Search among crystals that contain aluminium for a given longitudinal speed of sound

Among 10 crystals that contain aluminium, one with a longitudinal speed of sound of 6.09 km/s, within 0.10 km/s, was sought by calculating candidates in sequence with UPET 0.3.1 and PET-MAD-S 1.6.

The table below lists the volume per atom of each candidate, taken from earlier calculations.

| candidate | structure | volume per atom (Å³) |
|---|---|---|
| Al3AsP2 | Imm2 | 21.29 |
| VAlGe2 | R3m | 18.78 |
| Al3In2As3P2 | R3m | 24.03 |
| Al3GaSb2As2 | P3m1 | 26.09 |
| AlPtMo6 | Pm-3 | 15.31 |
| Al2In2Se5S | C2 | 22.49 |
| Al3GaSb2As2 | Pm | 26.05 |
| Al7Ir | Cmmm | 14.86 |
| AlGa4Sb5 | R3m | 29.03 |
| Ti3Al2WC2 | P3m1 | 13.61 |

Among crystals that contain aluminium, a larger volume per atom has mostly gone with a lower longitudinal speed of sound in earlier results. This guided the choice of candidates.

I began with Al3GaSb2As2 (Pm), which gave 4.86 km/s.

The value was too low. VAlGe2 has a smaller volume per atom (18.78 Å³) and gave 4.01 km/s.

Against expectation, VAlGe2 moved the value away from the target, and the volume per atom is therefore not the whole story. As the result was below the target, the next candidate needed a smaller volume per atom. Ti3Al2WC2, with 13.61 Å³, gave 7.00 km/s.

A straight line through the last two results put the target at a volume per atom of about 15.18 Å³. Of the remaining candidates, AlPtMo6 came nearest (15.31 Å³) and gave 6.04 km/s.

The calculation for AlPtMo6 gave 6.04 km/s, which meets the target of 6.09 km/s.